This part of the data set asks which of 9 sulfur vacancies has a defect formation energy of 1.746 eV, within 0.060 eV. The defect formation energy is calculated for one candidate at a time with PBE+D3(BJ) in VASP.

For each candidate, the maximum shift of a host atom is already known from previous calculations. These values are listed below.

<table>
<tr><th>candidate</th><th>crystal structure</th><th>defect</th><th>max. shift of a host atom (Å)</th></tr>
<tr><td>TaSnSe2S2</td><td>P3m1</td><td>S vacancy (next to 3 Ta), cell of 23 atoms</td><td>0.435</td></tr>
<tr><td>ReMoSn2S8</td><td>P3m1</td><td>S vacancy (site 2 of 8), cell of 35 atoms</td><td>0.163</td></tr>
<tr><td>HfSn3S8</td><td>Cm</td><td>S vacancy (site 2 of 8), cell of 23 atoms</td><td>1.196</td></tr>
<tr><td>WMoS4</td><td>R3m</td><td>S vacancy (site 4 of 4), cell of 23 atoms</td><td>0.042</td></tr>
<tr><td>PtSnSe2S2</td><td>P3m1</td><td>S vacancy (next to 3 Pt), cell of 23 atoms</td><td>0.134</td></tr>
<tr><td>W2MoS6</td><td>Cm</td><td>S vacancy (site 5 of 6), cell of 26 atoms</td><td>0.068</td></tr>
<tr><td>NbWMo2S8</td><td>P3m1</td><td>S vacancy (site 4 of 8), cell of 35 atoms</td><td>0.059</td></tr>
<tr><td>Hf2TiSe3S3</td><td>P3m1</td><td>S vacancy (site 2 of 3), cell of 35 atoms</td><td>0.042</td></tr>
<tr><td>W2MoTeS5</td><td>Cm</td><td>S vacancy (site 2 of 5), cell of 26 atoms</td><td>0.073</td></tr>
</table>

Within sulfur vacancies, previous results show an opposite trend between the two properties: as the maximum shift of a host atom increases, the defect formation energy mostly decreases. The next candidate is chosen with this in mind. The search begins with the S vacancy in W2MoS6, which gives 3.252 eV. The last result is too high, so a crystal with a larger maximum shift of a host atom is next: the S vacancy in TaSnSe2S2, whose maximum shift of a host atom is 0.435 Å. It gives 3.158 eV. That is above the target. The next candidate therefore has a larger maximum shift of a host atom: the S vacancy in HfSn3S8, at 1.196 Å, which gives 1.777 eV. This crystal meets the target of 1.746 eV, which ends the search.